The question here is which pressure gives MgPbSeS (R3m) a mean nearest-neighbour distance of 2.5585 Å, within 0.0040 Å. It is answered by a series of r2SCAN+rVV10 calculations in the unnamed plane-wave code. Calculations are available only at the settings 0, 2, 4 and 6 GPa.

At 6 GPa, the first calculation yields 2.4832 Å. The value so far is too low. Since pressure usually brings the atoms closer together, the next run used 4 GPa, which gave 2.5048 Å. From the last two runs, a linear estimate puts the target at roughly −1.0 GPa. At 0 GPa, the nearest setting available, the result is 2.5593 Å. The result falls within the tolerance, which ends the search after three runs.